Searching among crystals that contain rhodium for a target longitudinal speed of sound

Using Quantum ESPRESSO with PBEsol, we calculate the longitudinal speed of sound of one candidate at a time until one of the 11 crystals that contain rhodium comes within 0.09 km/s of 5.59 km/s.

The table below lists the volume per atom of each candidate, taken from earlier calculations.

```
candidate,volume per atom (Å³)
TaRh2Ir (P4/mmm),14.4
Rh3Ir (Cu3Au type),13.6
ScRhSe (half-Heusler),18.0
Al3NiRhRu (P4mm),12.7
PdRh (P4/mmm),14.1
RhPb (R-3m),19.0
LiAl2Rh (Heusler),13.4
Li2GaRh (F-43m),12.9
ScRhS (half-Heusler),16.7
Sc3Au2Rh (P-3m1),18.0
PtRhMo6 (Pm-3),15.1
```

The search is guided by a trend seen in earlier results for crystals that contain rhodium, where a larger volume per atom mostly goes with a lower longitudinal speed of sound.

We begin with PtRhMo6, which gives 5.93 km/s. Too high. We therefore choose ScRhS, with a larger volume per atom of 16.7 Å³, and obtain 5.54 km/s. This result agrees with 5.59 km/s within the tolerance, and the search ends with this crystal after two runs.